The aim was to identify which of 11 crystals that contain nitrogen had a volume per atom of 12.627 Å³ within 0.400 Å³. Candidates were calculated one after the other with optB88-vdW in SIESTA.

The following table contains the mean atomic mass of all candidates, which was known in advance.

```
candidate  structure  mean atomic mass (u)
Nb6CN2          P312                 66.38
ScAlN2          P3m1                 24.99
InAlN2          P3m1                 42.45
BaHfN2           R3m                 85.96
Sn3N4          I-43d                 58.88
AlInAsN         Pmm2                 57.68
WN           WC type                 98.92
Zn2InPN4         I-4                 41.57
In2PN          P-6m2                 68.66
Al2InN3         P3m1                 35.13
BN           WC type                 12.41
```

The selection relied on a trend observed earlier for crystals that contain nitrogen: where the mean atomic mass was higher, the volume per atom was mostly larger as well.

The calculation for AlInAsN, the first candidate, yielded 19.168 Å³. Since the value exceeded the target, the next candidate was chosen with a lower mean atomic mass. The calculation for ScAlN2 (24.99 u) yielded 12.601 Å³. The result met the target of 12.627 Å³ within the tolerance, and this crystal was taken as the one sought.